# Identifying a candidate with the required electron affinity among films with (11-20) faces that contain arsenic

This section searches 14 films with (11-20) faces that contain arsenic for one with an electron affinity of 4.05 eV within 0.05 eV. Each candidate's electron affinity is calculated in turn with r2SCAN, using VASP. Earlier calculations give the following values of band gap for the candidates.

| candidate | crystal structure | film | band gap (eV) |
|---|---|---|---|
| Ga2In3As3P2(11-20) | R3m | 8.3 Å | 1.50 |
| AlInBiAs(11-20) | R3m | 15.6 Å | 0.55 |
| Al4Sb3As(11-20) | R3m | 4.3 Å | 1.87 |
| Al4SbAs2P(11-20) | P3m1 | 10.2 Å | 1.40 |
| Ga2In2AsN3(11-20) | R3m | 7.1 Å | 0.60 |
| AlGaInAs3(11-20) | P3m1 | 8.2 Å | 1.45 |
| In5Sb3As2(11-20) | R3m | 6.7 Å | 0.57 |
| GaAs(11-20) | wurtzite | 8.1 Å | 1.73 |
| Al3GaBiAs3(11-20) | R3m | 6.2 Å | 0.28 |
| InAs(11-20) | wurtzite | 6.4 Å | 1.33 |
| Ga3InSb2As2(11-20) | P3m1 | 10.7 Å | 0.87 |
| Al4GaAsP4(11-20) | R3m | 5.8 Å | 0.69 |
| KAsF6(11-20) | R-3 | 7.4 Å | 6.50 |
| BaHfAs2(11-20) | R-3m | 4.0 Å | 1.30 |

Among films with (11-20) faces that contain arsenic, a larger band gap has mostly gone with a smaller electron affinity in earlier results. This trend is used to choose which candidate to try. The search starts with In5Sb3As2(11-20), which gives 4.36 eV. This is too high, so a crystal with a larger band gap comes next: Al4SbAs2P(11-20), whose band gap is 1.40 eV. It gives 3.81 eV. A straight line through the two most recent results gives an estimated band gap of 1.04 eV for the target. Ga3InSb2As2(11-20), whose band gap of 0.87 eV is the nearest available, gives 4.02 eV. That matches the target of 4.05 eV to within tolerance, so this crystal is the one sought, found after three runs.